The aim is to find, among 14 crystals that contain gallium, a crystal whose elastic constant C11 is 116.9 GPa within 10.0 GPa. We use PBEsol in the unnamed code and calculate one candidate at a time. From earlier calculations, the candidates have the following formation energies.

| candidate | structure | formation energy (eV/atom) |
|---|---|---|
| Sc2GaCu | P4/mmm | -0.4665 |
| Al3Ga2InSb6 | P3m1 | -0.0905 |
| Sc2GaInO6 | P-6m2 | -2.6059 |
| AlGaRu2 | Heusler | -0.4693 |
| AlGa2Co2 | P-3m1 | -0.3510 |
| Zr2GaSb3 | P-4m2 | -0.6536 |
| GaBSb2 | P3m1 | 0.2921 |
| AlGaAu | half-Heusler | -0.3490 |
| Ga2In5Sb7 | R3m | -0.0720 |
| AlGa2In3N6 | P3m1 | -0.3423 |
| Ga2O3 | R-3c | -1.9260 |
| Ga4In3As7 | R3m | -0.2344 |
| ZnGa2SnN4 | I-42m | -0.3030 |
| Zn2GaAgS4 | I-42m | -0.6743 |

Earlier results for crystals that contain gallium show that those with a higher formation energy mostly have a lower elastic constant C11. This guides the choice of candidates.

1. Our first choice is AlGa2In3N6, with a result of 253.8 GPa.
2. Since the value is too high, we move to GaBSb2, which has a higher formation energy (0.2921 eV/atom). The result is 114.6 GPa.

This is the crystal we were after, which ends the search after two runs.